# A search over crystals of space group I-4 that contain tellurium for a chosen value of band gap

To find a band gap of 2.530 eV, within 0.100 eV, among 11 crystals of space group I-4 that contain tellurium, we calculate the band gap of single candidates in turn, with HSE06@PBE in GPAW. The crystal structures used here had been relaxed beforehand with r2SCAN.

The following table gives the mean atomic mass of all candidates, known before the search begins.

| candidate | mean atomic mass (u) |
|---|---|
| Al2HgTe4 | 109.3 |
| Be4HgTe5 | 87.5 |
| AlInAg2Te4 | 108.5 |
| AlInCdTe4 | 109.2 |
| In2HgTe4 | 134.4 |
| ZnIn2Te4 | 115.1 |
| Ba2WTeO8 | 59.5 |
| Li2AlInTe4 | 83.3 |
| BeTeO4 | 33.4 |
| ZnGa2Te4 | 102.2 |
| In2CdTe4 | 121.8 |

Earlier results for crystals of space group I-4 that contain tellurium show that those with a higher mean atomic mass mostly have a smaller band gap. We use this to guide the choice.

1. The search opens with ZnGa2Te4. Its band gap is 1.802 eV.
2. We fall short of the target, so the next candidate is Li2AlInTe4, with a lower mean atomic mass of 83.3 u. Its result is 2.508 eV.

The search is finished, since this crystal comes close enough to 2.530 eV. It took two runs.